This search runs through 16 crystals that contain tin one at a time, calculating the maximum zone-centre phonon frequency without LO shift with r2SCAN in GPAW, until one gives 458.35 cm⁻¹ within 20.00 cm⁻¹. Earlier calculations give the mean nearest-neighbour distance of each candidate:

```
candidate    structure  mean nearest-neighbour distance (Å)
SiSn       zinc blende                                2.605
YSn3        Cu3Au type                                3.320
BaAlSn           P-6m2                                3.037
SiSn          wurtzite                                2.600
Si3Ge2Sn          P3m1                                2.414
Sc3GeSn          Pm-3m                                2.707
InSnTe2         P4/mmm                                3.132
Si7Sn             Amm2                                2.384
NiSn         CsCl type                                2.740
CuAu2Sn        Heusler                                2.851
Si4SnC5           P3m1                                1.901
LiAg2Sn        Heusler                                2.870
ZnSnAsP           Pmm2                                2.438
GeSn       zinc blende                                2.650
Si2GeSn          P-4m2                                2.477
Li2CdSn        Heusler                                2.895
```

Earlier results for crystals that contain tin show that those with a larger mean nearest-neighbour distance mostly have a lower maximum zone-centre phonon frequency without LO shift. This guides the choice of candidates. The first candidate is Si4SnC5. Its maximum zone-centre phonon frequency without LO shift comes out as 934.87 cm⁻¹. The value is too high. The candidate Sc3GeSn has a larger mean nearest-neighbour distance, 2.707 Å, and its result is 395.81 cm⁻¹. Linear estimate from the last two results: a mean nearest-neighbour distance of about 2.613 Å. The closest remaining candidate is SiSn (zinc blende), at 2.605 Å. Result: 348.70 cm⁻¹. Contrary to the rule of thumb, SiSn (zinc blende) lies further from the target. Factors other than the mean nearest-neighbour distance play a part. The search goes on. Since the value is below the target, the search moves to a smaller mean nearest-neighbour distance. Si3Ge2Sn, at 2.414 Å, yields 470.14 cm⁻¹. This crystal is the one sought, and the search stops after four runs.